Calculations with r2SCAN in GPAW are used to find the biaxial strain in the (001) plane at which the volume per atom of CdHgSeS (Pmm2) comes to 27.638 Å³, within 0.020 Å³. Only the settings 0, +1.2, +2.4 and +3.6 % are available for the runs.

A first run was made at 0 %, giving 27.491 Å³. The value obtained so far is too low. Since stretching a crystal usually gives it more volume, the next run is made with +2.4 %, which gives 27.745 Å³. A straight line through the last two runs reaches the target at about +1.4 %. The nearest available setting, +1.2 %, was run next and gave 27.634 Å³. The value is accepted, since it falls within the tolerance of the target. The search ends after three runs.